### Finding the pressure that gives Ca (fcc) a chosen density of states near the Fermi level

At which pressure does the density of states near the Fermi level of Ca (fcc) come to 1.204 states/eV per atom, within 0.006 states/eV per atom? I answered this with calculations using optB88-vdW in VASP 6.6.1. Only 0, 0.5, 1 and 2 GPa can be used as settings.

At 0 GPa, the first calculation yields 1.231 states/eV per atom. First run: an extreme setting, and the value is too high. There is nothing further out in that direction, so the search moves the other way. 0.5 GPa gives 1.203 states/eV per atom. The run at 0.5 GPa gives 1.203 states/eV per atom, which meets the target of 1.204 states/eV per atom.